Among 14 crystals that contain germanium, we look for one whose density comes to 6.69 g/cm³ within 0.20 g/cm³, calculating the density with LDA in Quantum ESPRESSO for one candidate after another.

The candidates are listed below together with their mean atomic mass, which is known already.

| candidate | structure | mean atomic mass (u) |
|---|---|---|
| TiNiGe | half-Heusler | 60 |
| Ni3Ge | Cu3Au type | 62 |
| SiGe3 | P-3m1 | 61 |
| SiGeO4 | I4_1md | 27 |
| Hf5GeN8 | Pm | 77 |
| SiGePb2O6 | Cm | 61 |
| PtIrGe2 | Pmn2_1 | 133 |
| TaNbGe | P3m1 | 115 |
| NbGe2 | P6_222 | 79 |
| Ru2Ge3 | P-4c2 | 84 |
| Ti2GeC | P6_3/mmc | 45 |
| LiAg2Ge | Heusler | 74 |
| Pd2GeSn | Pmn2_1 | 101 |
| W2MoSiGe5 | C2 | 95 |

The candidates are chosen with a rule drawn from earlier results for crystals that contain germanium, in which those with a higher mean atomic mass have mostly shown a higher density. Taking SiGePb2O6 as the first candidate, we obtain a density of 7.28 g/cm³. This is too high, so a crystal with a lower mean atomic mass comes next: TiNiGe, whose mean atomic mass is 60 u. It gives 7.01 g/cm³. As the last result is too high, we move to Ti2GeC, whose mean atomic mass is lower at 45 u, and obtain 5.90 g/cm³. The search ends after three runs without a crystal that meets the requirement. Both the values obtained and the guiding rule indicate that a mean atomic mass between 45 u and 60 u would be needed, yet no untried candidate has a mean atomic mass in that range. Of the crystals examined, TiNiGe came nearest, with 7.01 g/cm³.